Among 13 crystals of space group P3m1, the search looks for one whose longitudinal speed of sound comes to 4.6 km/s, give or take 0.2 km/s, calculating candidates one by one with PBE in VASP 6.6.1.

What earlier calculations tell us about the mean nearest-neighbour distance of the candidates is summarised in this table.

```
candidate   mean nearest-neighbour distance (Å)
Zn4TeSe2S                                  2.46
ScAl2GaN4                                  1.94
Mg2Cd2TeS3                                 2.54
In2BAs3                                    2.39
Hg4TeSe2S                                  2.69
MgZn2SeS2                                  2.41
BeCd2TeSe2                                 2.49
AlGaInAs3                                  2.52
AlIn2AsP2                                  2.52
Cd4TeSe2S                                  2.67
GdLuO3                                     2.26
CaTiSO2                                    2.14
HgCdTe2                                    2.87
```

In earlier calculations on crystals of space group P3m1, a larger mean nearest-neighbour distance has mostly been accompanied by a lower longitudinal speed of sound, which gives the search a sensible direction.

1. The calculation begins with HgCdTe2 and returns 2.8 km/s.
2. That is too low, so the next candidate should have a smaller mean nearest-neighbour distance: Mg2Cd2TeS3, with 2.54 Å. It gives 4.2 km/s.
3. Joining the last two results with a straight line points to a mean nearest-neighbour distance of about 2.45 Å. Among those still untried, Zn4TeSe2S (2.46 Å) is nearest, and its result is 4.2 km/s.
4. The value lies below the target. A smaller mean nearest-neighbour distance is needed, and In2BAs3, with 2.39 Å, gives 4.1 km/s.
5. In2BAs3 breaks the rule of thumb by moving away from the target, so more than the mean nearest-neighbour distance must be at work. The search continues nonetheless. Since the value is below the target, the search moves to a crystal with a smaller mean nearest-neighbour distance, namely GdLuO3 (2.26 Å), which gives 4.5 km/s.

This result is close enough to the target of 4.6 km/s, which makes this crystal the one sought.